Calculations with PET-OMAD-S in UPET locate the pressure at which the lattice parameter c of HfGeO3 (Amm2) comes to 5.78 Å, accepting a deviation of 0.02 Å. We compute this quantity only at 0, 3, 6 and 9 GPa.

At 0 GPa, the calculation yields 5.98 Å.

The value so far is too high. Since pressure usually shortens the lattice parameters, the next run uses 6 GPa, which gives 5.85 Å.

The straight line through the two most recent points crosses the target at roughly 9.2 GPa. Running at 9 GPa, as close as the settings allow, gives 5.74 Å.

Neither 6 GPa nor 9 GPa yields a result within the tolerance, although the target of 5.78 Å lies between them. We report 9 GPa as the closest, with 5.74 Å, and a straight line through both results meets the target at about 7.9 GPa.